# Screening point defects in crystals that contain molybdenum by change in volume per atom

Which of 10 point defects in crystals that contain molybdenum has a change in volume per atom of -2.8 %, within 0.1 %? The change in volume per atom is calculated with rVV10 in the unnamed plane-wave code, one candidate at a time. The table lists the distance to the site's neighbours for each candidate, taken from earlier calculations.

| candidate | crystal structure | defect | mean distance to neighbours (Å) |
|---|---|---|---|
| MoTeSe | P-6m2 | N-doped, cell of 24 atoms | 2.026 |
| MoSe2 | P6_3/mmc | Ni-doped, cell of 24 atoms | 2.511 |
| VReMo2Te8 | Pmm2 | 12.5% Br | 2.694 |
| MoO3 | Pnma | 25% Fe | 1.764 |
| Mo2SBr2 | Cmcm | Te-doped, cell of 30 atoms | 2.798 |
| WMoTe3S | P3m1 | V-doped, cell of 24 atoms | 2.702 |
| ZrMoTe4 | P2_1/m | 25% Ta | 2.849 |
| VMo3Te8 | Pm | Br-doped, cell of 24 atoms | 2.597 |
| WMoSe2S2 | P3m1 | Bi-doped, cell of 36 atoms | 2.920 |
| W2Mo2TeSe7 | Cm | As-doped, cell of 48 atoms | 2.592 |

For point defects in crystals that contain molybdenum, earlier results show distance to the site's neighbours and change in volume per atom mostly rising together. A larger distance to the site's neighbours therefore points to a larger change in volume per atom.

Candidate one is N-doped MoTeSe, at -1.5 %. A smaller distance to the site's neighbours should lower the result, so MoO3 with 25% Fe (1.764 Å) follows and gives -2.8 %. This is the crystal the search was looking for.